**A search over the biaxial strain in its plane for a desired ionisation energy in SnSe (single layer)**

Calculations with PBEsol in VASP 6.6.1 are used to find the biaxial strain in its plane at which the ionisation energy of SnSe (single layer) matches 5.0 eV, with a tolerance of 0.1 eV. Runs were possible at 0, +1.5, +3 and +6 % only, and the discussion below is confined to these settings.

A first run is made at 0 %, yielding 4.2 eV.

An extreme setting was chosen for the first run, and the result falls short of the target. Consequently the search is confined to one side of the range. The next run, at +1.5 %, returns 4.4 eV.

The straight line defined by the last two results crosses the target at roughly +6.0 %. The run at +6 %, the nearest setting, gives 5.0 eV.

The deviation from the target is within the tolerance. The search is accordingly complete after three runs.